The question is simple to state: what pressure gives BaSi2 (P-3m1) a volume per atom of 24.653 Å³, to within 0.070 Å³? Calculations with PBEsol in GPAW provide the answer. For this question, I am limited to 0, 1, 2 and 4 GPa.

At 4 GPa the calculation gives 23.137 Å³. My result is too low at this point. Since pressure lowers the volume per atom, the next setting should be 2 GPa. It gives 23.820 Å³.

Fitting a straight line through the two latest runs, I estimate -0.4 GPa. At 0 GPa, the closest setting available, the value is 24.633 Å³. With this I have reached 24.653 Å³ within the tolerance, after three runs in all.